The task is to find the biaxial strain in the (001) plane at which Si2GeSn (Cm) has a mean nearest-neighbour distance of 2.433 Å, to within 0.001 Å. The calculations use PBEsol in GPAW. Our choice is restricted to -1, -0.5, 0, +0.5 and +1 %, because these are the only settings at which a run can be done.

The starting run at -0.5 % comes out at 2.427 Å.

So far the result is too low. We know that stretching a crystal usually moves its atoms apart, and this tells us which side to move to. The next setting is 0 %, and it gives 2.433 Å. With this, we are within the tolerance of the target, and no further runs are needed.